**Searching among crystals that contain gold for a chosen formation energy**

Which of 8 crystals that contain gold has a formation energy of -0.3960 eV/atom, within 0.0300 eV/atom? The formation energy is calculated with PBE in GPAW 26.7.0, one candidate at a time.

Each candidate's mean atomic mass is known from the outset and appears in the table below.

```
candidate  structure  mean atomic mass (u)
CrAu4           I4/m                 168.0
CuAuSn2        P-3m1                 124.5
In3Au3Sb2       Pmm2                 147.4
CsAuBr3       I4/mmm                 113.9
SrAuBi      P6_3/mmc                 164.5
K3Au3Sb2        R-3m                 119.0
LiAuTe4         P2/c                 119.1
FeAu3           C2/m                 161.7
```

Among crystals that contain gold, previous calculations indicate that a higher mean atomic mass usually goes with a higher formation energy. This trend informs which candidate to examine next.

The search starts with K3Au3Sb2, which gives -0.4808 eV/atom. The result falls short of the target, and the search turns to a higher mean atomic mass. The choice is CuAuSn2, at 124.5 u, which yields -0.1244 eV/atom. The target should lie near a mean atomic mass of 120.3 u, by a straight line through the last two results. LiAuTe4 has 119.1 u, the nearest value left. The calculation gives -0.2742 eV/atom. After three runs, the search closes without a match. Taken together with the rule that guided it, the results point to a crystal whose mean atomic mass lies between 119.0 u and 119.1 u, yet none of the remaining candidates falls in that range. The nearest result was that of K3Au3Sb2, at -0.4808 eV/atom.